**Picking one of the crystals that contain lutetium by its band gap**

Which of 12 crystals that contain lutetium has a band gap of 5.023 eV, within 0.080 eV? To find out, we calculate the band gap for one candidate after another with HSEsol in the unnamed plane-wave code. Structure relaxation was done separately with PBE before the calculations shown here. The mean atomic mass is already known for every candidate and is listed below.

| candidate | structure | mean atomic mass (u) |
|---|---|---|
| LuTaO4 | C2 | 69.99 |
| Lu2AlGaO6 | R3 | 54.26 |
| LuVO4 | I4_1/amd | 48.32 |
| LuAlO3 | R32 | 49.99 |
| LuTaO4 | P1 | 69.99 |
| LuTaO4 | Pnc2 | 69.99 |
| LuPtBi | half-Heusler | 193.01 |
| LuTaO4 | P2/c | 69.99 |
| LuAl3O6 | R3 | 35.19 |
| LaLuAl2O6 | I-42m | 46.38 |
| LuTaO4 | P-4m2 | 69.99 |
| Lu4NbAlO10 | Cc | 61.23 |

Earlier results for crystals that contain lutetium show that those with a higher mean atomic mass mostly have a smaller band gap, and this guides which candidate to try next.

The first candidate is LaLuAl2O6, and its band gap comes out as 5.305 eV.

Because the result is too high, we choose LuAlO3 next, whose mean atomic mass of 49.99 u is higher. Its value is 5.745 eV.

The value for LuAlO3 moved against the expected direction, so the mean atomic mass is not all that counts here. We proceed with the remaining candidates. Because the result is too high, we choose LuTaO4 (P1) next, whose mean atomic mass of 69.99 u is higher. Its value is 4.718 eV.

A linear estimate based on the last two results points to a mean atomic mass of about 64.05 u. Among the candidates still open, Lu4NbAlO10 (61.23 u) is nearest, giving 4.977 eV.

That matches the target of 5.023 eV closely enough, and this crystal is the one the search was after.